Which of 12 crystals of four elements has a band gap of 1.3 eV, within 0.1 eV? The band gap is calculated with HSE06 in VASP 6.6.1, one candidate at a time. The crystal structures come from an earlier relaxation with r2SCAN. The candidates and their known mean atomic mass are as follows:

| candidate | structure | mean atomic mass (u) |
|---|---|---|
| La2TeSO2 | C2/m | 78.2 |
| GaIn5Sb3As3 | Cm | 102.8 |
| Cd6TeSe4S | Cm | 95.8 |
| InB2PN2 | P3m1 | 32.6 |
| Ba3CaPd2O6 | C2 | 63.4 |
| ScAlIn2N4 | I-4 | 44.7 |
| Cu2AgSbS4 | I-42m | 60.6 |
| La2HfS2N2 | P-6m2 | 78.3 |
| AlB2PN2 | P3m1 | 17.9 |
| BeSn2PbAs4 | I-4 | 94.2 |
| HfTlIrRu | F-43m | 169.0 |
| Al4InSb2P3 | Cm | 55.9 |

Among crystals of four elements, a higher mean atomic mass mostly goes with lower values of band gap, according to earlier results. The search uses this.

The search starts with Cu2AgSbS4: 0.7 eV. Too low. Moving to a lower mean atomic mass, the next candidate is InB2PN2 (32.6 u), which yields 1.3 eV. That meets the target of 1.3 eV, and the search stops after two runs.